Among 14 crystals that contain aluminium, the workflow seeks one with a transverse speed of sound within 0.10 km/s of 2.39 km/s, calculating the transverse speed of sound with PBEsol in VASP 6.6.1 for one candidate at a time.

The following volumes per atom come from earlier calculations on the candidates.

```
candidate   structure  volume per atom (Å³)
Al4Co3Ru        Im-3m                11.803
AlGaIn2As4       P3m1                25.457
CaAlPO         P6_3mc                17.289
KAlC2O6           R-3                11.409
Sr2VAlO6        Fm-3m                10.877
AlGa2N3          P3m1                11.063
Y2AlN3          P-3m1                12.294
Nb2AlN       P6_3/mmc                13.723
Zn2AlAgTe4      I-42m                28.948
NaAlSi         P4/nmm                20.535
AlGa2SbP2       I-4m2                22.789
Al2Ag2SeS3         C2                21.453
AlBP2            P3m1                15.785
AlGa2InAs4      P-42m                24.059
```

Earlier results for crystals that contain aluminium indicate that those with a larger volume per atom mostly have a lower transverse speed of sound, and the search uses this. Run 1: Y2AlN3, giving 4.18 km/s. To lower the result, AlGa2SbP2 is tried, with a larger volume per atom of 22.789 Å³. It gives 3.10 km/s. The result lies above the target, so the search moves to a larger volume per atom. AlGaIn2As4, at 25.457 Å³, gives 2.45 km/s. The crystal therefore meets the target 2.39 km/s, which completes the search.